The question considered here is which share of B replaced by Al brings the band gap of BN (P-6m2) to 2.2 eV, to within 0.1 eV. It is answered by calculations in VASP with rev-vdW-DF2. Runs were possible at 0, 16.7, 66.7, 83.3 and 100 % only, and the discussion below is confined to these settings.

A first run is made at 0 %, yielding 4.3 eV. With the initial run placed at the end of the range and its result lying above the target, every remaining candidate setting lies on a single side. Of these, 16.7 % is taken next, and it gives 3.8 eV. Drawing a straight line through the two most recent results, the target would be met at approximately 70 %. The calculation is therefore made at 66.7 %, the nearest available setting, and gives 2.6 eV. A straight line through the last two results reaches the target at about 83 %. The nearest available setting is 83.3 %, which gives 2.2 eV. The result agrees with the target of 2.2 eV to within the tolerance, so no further runs are required.

The runs described above are collected in the table below, in the order in which they were carried out.

| share replaced (%) | band gap (eV) |
|---|---|
| 0 | 4.3 |
| 16.7 | 3.8 |
| 66.7 | 2.6 |
| 83.3 | 2.2 |